### Which of the crystals that contain copper reaches a wanted mean nearest-neighbour distance

Here I try to find, out of 9 crystals that contain copper, one whose mean nearest-neighbour distance is 2.6778 Å within 0.0100 Å. Each candidate is calculated separately with PET-OMAD-S in UPET.

Below, the candidates are listed with their known mean atomic mass.

| candidate | mean atomic mass (u) |
|---|---|
| Cu3Sn2Bi3 (P4mm) | 132 |
| Cu2Pt (P2_1/m) | 107 |
| InCuTe2 (I-42d) | 108 |
| Li2CuAs (P6_3/mmc) | 38 |
| Cu2HgI4 (I-42m) | 119 |
| CdCu4S5 (R3m) | 53 |
| TaAl7CuW2 (Cm) | 73 |
| AlGaCu2Se4 (I-4) | 67 |
| Cu2BiSbS4 (Pmn2_1) | 73 |

Earlier results for crystals that contain copper show that those with a higher mean atomic mass mostly have a larger mean nearest-neighbour distance. I used this to choose among the candidates.

1. I start with AlGaCu2Se4, whose mean nearest-neighbour distance comes out at 2.3951 Å.
2. Too low, so next comes Cu2HgI4 with a higher mean atomic mass of 119 u, giving 2.6166 Å.
3. The last two results, joined by a straight line, suggest a mean atomic mass of about 133 u. I take Cu3Sn2Bi3 (132 u) as the nearest candidate left and get 2.9124 Å.

I am ending the search without a match. From the results so far and the rule that guided the search, the crystal I want should have a mean atomic mass between 119 u and 132 u, but none of the untried candidates falls in that range. The closest result was that of Cu2HgI4, at 2.6166 Å.